### Looking through crystals of space group I4/mmm for a given density

We have 12 crystals of space group I4/mmm and want one whose density is 9.526 g/cm³, plus or minus 0.400 g/cm³. One candidate at a time, we calculate it with PET-OMat-S in UPET. Here's the mean atomic mass of each candidate, known before we start.

| candidate | mean atomic mass (u) |
|---|---|
| LaSi2 | 65.03 |
| Zr2NbO6 | 41.26 |
| Na5Cd2As3 | 56.45 |
| Co2PtMo | 102.22 |
| Fe2CoPt5 | 143.25 |
| Ti2AlCu | 46.57 |
| AlCu8 | 59.48 |
| Ni8Cu2Ag2SnSb3 | 81.02 |
| ZrCo2Si2 | 53.05 |
| Mg2MnNi4RhC2 | 46.53 |
| AlCu3 | 54.41 |
| TiZn2 | 59.54 |

So for crystals of space group I4/mmm, the earlier results suggest a rule: when the mean atomic mass is higher, the density is mostly higher too. We use that to pick candidates. Let's begin with TiZn2. Its density is 6.490 g/cm³. The value is below the target, so we move to Ni8Cu2Ag2SnSb3, with its higher mean atomic mass of 81.02 u. It gives 9.531 g/cm³. So this crystal is the match, and the search ends after two runs.